For SrRuO3 (I4/mcm), the aim is a volume per atom of 12.54 Å³ within 0.01 Å³. The strain along [001] under uniaxial stress is varied, and each setting is calculated with PET-OMat-S in UPET. The available settings for this search are 0, +1, +2 and +3 %, so the answer has to be taken from these alone.

At +2 %, the starting point, the result is 12.49 Å³. With the value too low, the choice of the next setting follows from the fact that stretching a crystal usually gives it more volume. Accordingly, +3 % is tried next, and it yields 12.53 Å³. The result is close enough to the target of 12.54 Å³, and the search stops after two runs.